**Search over biaxial strain in the (001) plane for a chosen mean nearest-neighbour distance of HfTiO4 (Cmmm)**

Aim of these runs: find the biaxial strain in the (001) plane at which the mean nearest-neighbour distance of HfTiO4 (Cmmm) comes to 1.9502 Å within 0.0020 Å. Method: LDA, program: VASP 6.6.1. The settings available to me are -1.6, -0.8, 0, +0.8 and +1.6 %, and no others.

At +0.8 % the first run gives 1.9743 Å. The value so far is too high. Since stretching a crystal usually moves its atoms apart, I moved to -0.8 %, which gives 1.9587 Å. The linear estimate from the last two runs is about -1.67 %. Nearest setting available: -1.6 %. Result: 1.9513 Å. That is inside the tolerance, and I need no further runs.